Objective: identify which of 13 crystals that contain nitrogen has a c-axis lattice thermal conductivity at 300 K of 85.4 W/(m K), within 5.0 W/(m K). The c-axis lattice thermal conductivity at 300 K is calculated for one candidate at a time with PBEsol in Quantum ESPRESSO 7.5.

The candidates and their transverse speed of sound, as obtained in earlier calculations:

```json
[
  {"candidate": "CdGeN2", "structure": "R-3m", "transverse speed of sound (km/s)": 3.20},
  {"candidate": "AlGa2N3", "structure": "I-4m2", "transverse speed of sound (km/s)": 4.58},
  {"candidate": "InAlN2", "structure": "P3m1", "transverse speed of sound (km/s)": 3.73},
  {"candidate": "Al2InN3", "structure": "I-4m2", "transverse speed of sound (km/s)": 4.24},
  {"candidate": "Sr2IN", "structure": "R-3m", "transverse speed of sound (km/s)": 2.36},
  {"candidate": "Ca2ZnN2", "structure": "I4/mmm", "transverse speed of sound (km/s)": 3.61},
  {"candidate": "ScInN2", "structure": "P3m1", "transverse speed of sound (km/s)": 2.99},
  {"candidate": "Ba2ZnN2", "structure": "I4/mmm", "transverse speed of sound (km/s)": 2.13},
  {"candidate": "YInN2", "structure": "I4_1/amd", "transverse speed of sound (km/s)": 3.69},
  {"candidate": "ScGaInN3", "structure": "P3m1", "transverse speed of sound (km/s)": 3.95},
  {"candidate": "GaInN2", "structure": "P3m1", "transverse speed of sound (km/s)": 3.28},
  {"candidate": "BN", "structure": "wurtzite", "transverse speed of sound (km/s)": 10.54},
  {"candidate": "AlBPN", "structure": "P3m1", "transverse speed of sound (km/s)": 6.19}
]
```

The choice is guided by earlier results for crystals that contain nitrogen: in these, the c-axis lattice thermal conductivity at 300 K is mostly higher where the transverse speed of sound is higher.

The first candidate is Ba2ZnN2. Its c-axis lattice thermal conductivity at 300 K is 3.1 W/(m K). Below target. Selecting a higher transverse speed of sound: CdGeN2, transverse speed of sound 3.20 km/s, result 4.8 W/(m K). To raise the result, Al2InN3 is chosen, whose transverse speed of sound is higher (4.24 km/s). Its value is 50.5 W/(m K). Joining the last two results by a straight line gives a transverse speed of sound of about 5.03 km/s for the target. The closest candidate left is AlGa2N3, at 4.58 km/s, which yields 83.8 W/(m K). The value lies within the tolerance around the target of 85.4 W/(m K), so this crystal is the one sought.